Target: a mean nearest-neighbour distance of 1.8371 Å (tolerance 0.0009 Å) for Ge5SnN8 (Pm), adjusted through the biaxial strain in the (001) plane. Method: r2SCAN, VASP 6.6.1. The computed settings are restricted to -3.6, -2.4, -1.2 and 0 %.

Starting at 0 %, the calculation gives 1.8490 Å. Because stretching a crystal usually moves its atoms apart and the present value is too high, setting −1.2 % was taken next. It gave 1.8428 Å. A linear estimate based on the last two runs gives about −2.3 %. Of the available settings, −2.4 % is closest. It yields 1.8365 Å. This value lies within the tolerance of the target, and the search stops here.